Tuning the mean nearest-neighbour distance of Si3N4 (P6_3/m) by biaxial strain in the (0001) plane

This search finds the biaxial strain in the (0001) plane that brings the mean nearest-neighbour distance of Si3N4 (P6_3/m) to 1.7439 Å, with a tolerance of 0.0010 Å. All runs were done with CHGNet 0.3.0 in the chgnet package. Keep in mind that the calculations are available at -1, 0, +1 and +2 % and at no other settings.

The first run, at +2 %, gives 1.7571 Å. The current value is too high, and stretching a crystal usually moves its atoms apart. This points to 0 % as the next setting. The run gives 1.7439 Å. This falls inside the tolerance, so no further runs are needed. In total the search took two runs.